A target band gap among crystals of 5 elements

Which of 9 crystals of 5 elements has a band gap of 0.7 eV, within 0.1 eV? To answer this, candidates are calculated one after another with rSCAN in GPAW. All structures used here had first been relaxed with PBEsol.

Below, the table lists the mean atomic mass of each candidate, which is already known.

| candidate | structure | mean atomic mass (u) |
|---|---|---|
| Rb3Ge3I6Br2Cl | Cm | 95 |
| HfTiZn2Cd2Pd2 | Pmm2 | 99 |
| Cs2AgBiI4Br2 | I4/mmm | 125 |
| Al2Ga2SbAsP2 | Cm | 57 |
| Al2GaBP2N2 | Pm | 28 |
| LaScInBiO6 | Pm | 60 |
| Ta3Nb2VAsP5 | Cm | 84 |
| ScAlGaBiO6 | R3 | 45 |
| TaNbIr4Mo2Si4 | Pm | 112 |

Earlier results for crystals of 5 elements show that those with a higher mean atomic mass mostly have a smaller band gap. This was used to guide the choice of the next candidate.

1. Starting with LaScInBiO6, the calculated band gap is 2.4 eV.
2. Since the value is too high, the next candidate is TaNbIr4Mo2Si4, with a higher mean atomic mass of 112 u. Its result is 0.0 eV.
3. Since the value is too low, the next candidate is Rb3Ge3I6Br2Cl, with a lower mean atomic mass of 95 u. Its result is 0.7 eV.

This crystal meets the target within the tolerance, which ended the search after three runs.